The task is to find the pressure at which the mean nearest-neighbour distance of MoB (I4_1/amd) reaches 2.070 Å, within 0.001 Å. We answer this with HSE06 calculations in the unnamed plane-wave code. Calculations are available only at the following settings: 0, 2, 4 and 6 GPa.

The first run, at 0 GPa, gives 2.081 Å. The current value is too high. Since pressure usually brings the atoms closer together, the next setting has to lie on the side that corrects this, which is 4 GPa. It gives 2.074 Å. Fitting a straight line to the last two runs places the target at about 6.3 GPa. We take 6 GPa, the nearest available setting, which yields 2.070 Å. That is close enough to 2.070 Å to fall within the tolerance, and the search stops after three runs.